# A target transverse speed of sound among crystals of space group Fm-3m

Which of 8 crystals of space group Fm-3m has a transverse speed of sound of 3.062 km/s, within 0.070 km/s? The transverse speed of sound is calculated with SevenNet-0 in SevenNet 0.13.0, one candidate at a time. Each candidate's volume per atom is known from earlier calculations and appears in the following table.

```json
[
  {"candidate": "Ca2TiMnO6", "volume per atom (Å³)": 11.3},
  {"candidate": "CaNb2O6", "volume per atom (Å³)": 14.1},
  {"candidate": "Ba2TiTaO6", "volume per atom (Å³)": 13.7},
  {"candidate": "SrHf2PbO6", "volume per atom (Å³)": 14.3},
  {"candidate": "Sr2TiTaO6", "volume per atom (Å³)": 12.9},
  {"candidate": "CaTa2O6", "volume per atom (Å³)": 13.9},
  {"candidate": "Ca6Ge2SO", "volume per atom (Å³)": 24.8},
  {"candidate": "CaV2O6", "volume per atom (Å³)": 11.8}
]
```

For crystals of space group Fm-3m, earlier results show that the transverse speed of sound is mostly lower when the volume per atom is larger, so the next candidate is chosen with that in mind.

Calculated first, CaTa2O6 gives a transverse speed of sound of 3.972 km/s. The result is too high. Next is SrHf2PbO6, whose volume per atom is larger at 14.3 Å³, and it gives 3.195 km/s. Too high, so the search moves to a larger volume per atom. Ca6Ge2SO, at 24.8 Å³, gives 2.847 km/s. No untried candidate has a volume per atom between 14.3 Å³ and 24.8 Å³, which is where the results so far and the search rule put the wanted crystal. The search therefore stops. Its closest result was 3.195 km/s, for SrHf2PbO6.